We seek, among 10 crystals that contain mercury, one with a volume per atom of 21.17 Å³ (tolerance 0.40 Å³). Candidates are calculated one by one with vdW-DF-C09 in SIESTA.

Known values of mean atomic mass for the candidates:

| candidate | structure | mean atomic mass (u) |
|---|---|---|
| Au2HgSnSe4 | I-42m | 128.6 |
| CdHgTeS | P3m1 | 118.2 |
| HgSe | zinc blende | 139.8 |
| Hg4SnS5 | R-3m | 108.1 |
| MnHg2Pb2 | Fmmm | 174.1 |
| HgPbO2 | R-3m | 109.9 |
| Hg4SnTeSe4 | R3m | 136.5 |
| Cs2HgTe | Heusler | 148.5 |
| HgGe4S5 | I4/mmm | 65.1 |
| Hg2SeS | Cm | 128.1 |

Earlier results for crystals that contain mercury show that those with a higher mean atomic mass mostly have a larger volume per atom. This guides the choice. We begin with HgGe4S5, which gives 19.87 Å³. Too low, so Hg4SnS5 is tried next, with its higher mean atomic mass of 108.1 u. Result: 21.14 Å³. This is the crystal we were looking for, so the search ends here.